Among 12 crystals that contain germanium, one with a transverse speed of sound of 4.0 km/s (tolerance 0.1 km/s) is sought. Candidates are calculated one after the other with PET-MAD-S 1.6 in UPET. The table below gives the mean nearest-neighbour distance of the candidates, as obtained in earlier calculations.

| candidate | structure | mean nearest-neighbour distance (Å) |
|---|---|---|
| Ti8Si7Ge | Fmmm | 2.61 |
| BaScGeF | P4/nmm | 2.71 |
| GeSn2C | P-4m2 | 2.35 |
| ZnCu2GeS4 | Aem2 | 2.26 |
| Ge2Sn2Se3S | R-3m | 2.87 |
| SiGe2Sn3 | Cm | 2.54 |
| Ge5C3 | P-43m | 2.08 |
| HfAuGe | I4/mmm | 2.69 |
| PdPtGe | Amm2 | 2.52 |
| Si5Ge2C5 | Pmm2 | 1.92 |
| SiGeSn2 | C222 | 2.79 |
| KGeI3 | cubic perovskite | 3.19 |

In earlier results for crystals that contain germanium, crystals with a larger mean nearest-neighbour distance were mostly found to have a lower transverse speed of sound. This is taken into account when selecting the next candidate.

We start with SiGeSn2, which gives 1.6 km/s. The result lies below the target. We therefore move to a smaller mean nearest-neighbour distance and calculate Ge5C3 (2.08 Å), which yields 4.1 km/s. The search is complete after two runs, with this crystal as the result.